# Locating the pressure at which KBr (rock salt) attains a required Grüneisen parameter

To identify the pressure giving a Grüneisen parameter of 1.558 (tolerance 0.030) for KBr (rock salt), we performed PET-OMAD-S calculations in UPET 0.3.1 at several settings. Runs are available at 0, 1.5, 3 and 6 GPa and at no other settings.

The first run, at 0 GPa, gives 1.645. Since the first run was made at an extreme setting and the value obtained was too high, the remaining settings all lie on one side. Of these, 3 GPa is the next, and it gives 1.396. A linear estimate based on the last two points places the target near 1.0 GPa. We therefore ran at 1.5 GPa, the closest setting available, and obtained 1.558. This meets the target of 1.558: at 1.5 GPa, the value is 1.558. In total, three runs were required.

The runs discussed in this section are tabulated below in order of execution.

```json
[
  {"pressure (GPa)": 0, "Grüneisen parameter at 300 K": 1.645},
  {"pressure (GPa)": 3, "Grüneisen parameter at 300 K": 1.396},
  {"pressure (GPa)": 1.5, "Grüneisen parameter at 300 K": 1.558}
]
```